## Among films that contain arsenic: which crystal has the electron affinity we need

Which of 14 films that contain arsenic has an electron affinity of 4.41 eV, within 0.10 eV? We calculate the electron affinity with r2SCAN in the unnamed plane-wave code, one candidate at a time. Before these calculations, the structures had been relaxed with PBE.

From earlier calculations, each candidate has a known band gap. The table collects them.

| candidate | crystal structure | film | band gap (eV) |
|---|---|---|---|
| AlIn2As2N(100) | Imm2 | 5.8 Å | 0.308 |
| CuAgAs2S2(100) | Pmn2_1 | 5.8 Å | 1.288 |
| Ga2AsN(11-20) | R3m | 3.6 Å | 2.267 |
| AlGaIn3As3N2(010) | Cm | 5.8 Å | 0.827 |
| Ga6Sb3AsP2(10-10) | P31m | 12.5 Å | 0.854 |
| Ga2InSbAs2(11-20) | P3m1 | 8.6 Å | 1.179 |
| GaIn4As5(100) | Imm2 | 8.6 Å | 1.141 |
| K2NaAlAs2(010) | Ibam | 22.7 Å | 1.187 |
| Ga2SbAs(11-20) | R3m | 6.4 Å | 0.357 |
| In5As2P3(010) | Cm | 8.6 Å | 1.343 |
| InAs(110) | zinc blende | 15.3 Å | 0.674 |
| CaLiAs(10-10) | P-62m | 18.6 Å | 1.226 |
| CdAs(001) | Pbca | 4.1 Å | 1.281 |
| GaInAs2(11-20) | R3m | 6.3 Å | 0.667 |

Among films that contain arsenic, a larger band gap mostly goes with a smaller electron affinity, according to earlier results. That helps us pick the next candidate. First candidate: Ga2AsN(11-20). Its electron affinity is 3.41 eV. Too low. The next candidate should have a smaller band gap. We choose In5As2P3(010), whose band gap is 1.343 eV, and get 4.00 eV. A straight line through the last two results puts the target at a band gap of about 0.701 eV. Of the crystals left, InAs(110) comes nearest, at 0.674 eV. It gives 4.42 eV. Target met: InAs(110) comes out at 4.42 eV. In total we made three runs.